# Screening crystals of space group Cm for a target band gap

The question was which of 11 crystals of space group Cm had a band gap of 1.3 eV, within 0.1 eV. I calculated the band gap for one candidate at a time with r2SCAN in GPAW 26.7.0. The geometries came from an earlier relaxation with rev-vdW-DF2. The table below gives the known mean atomic mass of each candidate.

\begin{tabular}{lr}
\hline
candidate & mean atomic mass (u) \\
\hline
Ge4TeSeS2 & 70.15 \\
ZnGeO2 & 42.50 \\
WMoTe2Se2 & 115.49 \\
Pt2Se3S & 109.86 \\
Re2Se3S & 106.90 \\
Ge2BiSb3Te8 & 124.31 \\
CdGeSn2O4 & 60.81 \\
Sn4Se5S3 & 80.49 \\
ZnGeSn2O4 & 54.93 \\
MgGeSn2O4 & 49.79 \\
Ge4Te2SeS & 82.09 \\
\hline
\end{tabular}

Earlier results for crystals of space group Cm showed that those with a higher mean atomic mass mostly had a smaller band gap, so I used that to guide the choice.

1. My first pick was Ge2BiSb3Te8, with a result of 0.0 eV.
2. Since the value was too low, I went for Ge4TeSeS2, with a lower mean atomic mass of 70.15 u. It came out at 1.0 eV.
3. A straight line through the last two results put the target at a mean atomic mass of about 53.90 u. Of the crystals left, ZnGeSn2O4 came nearest (54.93 u), and it gave 1.3 eV.

The result was within the tolerance, so the search among the crystals ended here after three runs.